Selecting one of the films with (11-20) faces by its surface energy

Which of 11 films with (11-20) faces has a surface energy of 0.72 J/m², within 0.10 J/m²? The surface energy is calculated for one candidate at a time with MACE-MPA-0 in MACE.

Known mean nearest-neighbour distances from earlier calculations, one per candidate:

| candidate | crystal structure | film | mean nearest-neighbour distance (Å) |
|---|---|---|---|
| Nb3VN4(11-20) | P-6m2 | 7.3 Å | 2.08 |
| NbN(11-20) | WC type | 7.3 Å | 2.15 |
| BaHfO2(11-20) | R3m | 5.6 Å | 2.10 |
| TiCrC2(11-20) | R-3m | 8.8 Å | 1.99 |
| GaIn4Sb5(11-20) | R3m | 9.3 Å | 2.79 |
| SbAs(11-20) | R3m | 14.2 Å | 2.67 |
| CoW(11-20) | WC type | 6.7 Å | 2.48 |
| LaGaO3(11-20) | R-3c | 5.5 Å | 2.01 |
| Al2InP3(11-20) | P3m1 | 6.0 Å | 2.37 |
| Na3BrCl2(11-20) | P-6m2 | 4.0 Å | 2.66 |
| SrZn2SbAs(11-20) | P3m1 | 4.3 Å | 2.68 |

In earlier results on films with (11-20) faces, the surface energy was mostly lower for those with a larger mean nearest-neighbour distance. This trend guides the choice. For GaIn4Sb5(11-20), the first candidate, the calculated surface energy is 0.38 J/m². The result lies below the target. A crystal with a smaller mean nearest-neighbour distance comes next, SrZn2SbAs(11-20) (2.68 Å), and gives 0.46 J/m². By a linear estimate, the target corresponds to a mean nearest-neighbour distance of about 2.32 Å. The next candidate is Al2InP3(11-20), nearest at 2.37 Å, which gives 0.70 J/m². With this result, the crystal fits the target of 0.72 J/m², and no further candidates are needed. The search took three runs.